Goal: find which of 10 aluminium-doped crystals that contain tin has a substitution energy of 0.995 eV, within 0.100 eV. We calculate the substitution energy one candidate at a time with PBEsol in Quantum ESPRESSO 7.5.

Earlier calculations give the change in volume per atom for all candidates, collected in this table.

\begin{tabular}{lrrr}
\hline
candidate & crystal structure & defect & change in volume (\%) \\
\hline
SiGe4Sn3 & P-43m & Al-doped, cell of 32 atoms & 0.5 \\
TiSnS4 & I-4 & Al-doped, cell of 30 atoms & -1.6 \\
GeSn & zinc blende & Al-doped, cell of 32 atoms & -1.4 \\
WSnO5 & C2 & Al-doped, cell of 28 atoms & -2.7 \\
HfSi2SnO8 & I-4m2 & Al-doped, cell of 36 atoms & 1.1 \\
SnSe & rock salt & Al-doped, cell of 32 atoms & -1.4 \\
SnPbF4 & C222\_1 & Al-doped, cell of 24 atoms & -2.2 \\
ZrNiSn & I-4m2 & Al-doped, −1\% biaxial strain in the (001) plane, cell of 24 atoms & -0.2 \\
MgCuSn & half-Heusler & Al-doped, cell of 24 atoms & -1.1 \\
Si3SnO8 & Pmmm & Al-doped, cell of 36 atoms & 1.2 \\
\hline
\end{tabular}

The choice is guided by earlier results for aluminium-doped crystals that contain tin, where a larger change in volume per atom mostly came with a higher substitution energy.

Starting with Al-doped SiGe4Sn3: -0.143 eV. Below target. Next is Al-doped Si3SnO8, with a larger change in volume per atom (1.2 %). Result: 1.063 eV. That matches 0.995 eV within the tolerance, so this is our crystal.